Choosing the strain along [0001] under uniaxial stress that gives BN (wurtzite) its target transverse strain

The transverse strain of BN (wurtzite) is to be brought to 0.12 %, within 0.02 %, by choosing the strain along [0001] under uniaxial stress. Each run is a PBE calculation in CP2K. The runs are restricted to -3, -1.5, +1.5 and +3 %, and no other settings are available.

We start at −1.5 % and obtain 0.08 %. The current result is too low. Given that a crystal that is stretched in one direction usually shrinks across it, −3 % is the sensible next choice, and it yields 0.18 %. No setting meets the tolerance. The neighbouring settings −3 % and −1.5 % give results either side of the target of 0.12 %, but neither lies close enough. The nearer is −1.5 %, with 0.08 %, and a straight line between the two results reaches 0.12 % at about −2.1 %.